### Finding a crystal with a chosen density among crystals that contain arsenic

This search looks among 11 crystals that contain arsenic for one whose density is 5.3 g/cm³ within 0.1 g/cm³, calculating candidates one by one with r2SCAN in VASP. The mean atomic mass is already known for every candidate and is listed in the table below.

| candidate | mean atomic mass (u) |
|---|---|
| Ga2In2BiAs3 (P3m1) | 100.4 |
| Al5Sb2As2P (R3m) | 55.9 |
| Al8In2As5P5 (Cm) | 48.7 |
| Tl3AsSe2S (Cm) | 125.4 |
| Mg2Ge2Sb3As (C2) | 79.3 |
| In4AsN3 (Cm) | 72.0 |
| In4SbAs2P (Cmmm) | 95.2 |
| Mg6Sb3As (R-3m) | 58.6 |
| Al3Ga3Sb5As (P3m1) | 81.2 |
| AlGa5SbAs5 (P2) | 72.7 |
| Al5As4P (Cm) | 46.6 |

For crystals that contain arsenic, earlier results indicate that the density is mostly higher where the mean atomic mass is higher, and the search made use of this. For the first candidate, Mg6Sb3As, the calculation gives 3.5 g/cm³. To raise the result, we choose a crystal with a higher mean atomic mass, Al3Ga3Sb5As at 81.2 u, which gives 4.8 g/cm³. A straight line through the last two results puts the target at a mean atomic mass of about 89.9 u. Of the remaining candidates, In4SbAs2P comes closest (95.2 u), and it gives 6.7 g/cm³. The guiding rule, applied to the results gathered so far, narrows the mean atomic mass of the wanted crystal to the range from 81.2 u to 95.2 u. None of the candidates left to try falls within it, so the screening stops short of its aim, the nearest value being the 4.8 g/cm³ found for Al3Ga3Sb5As.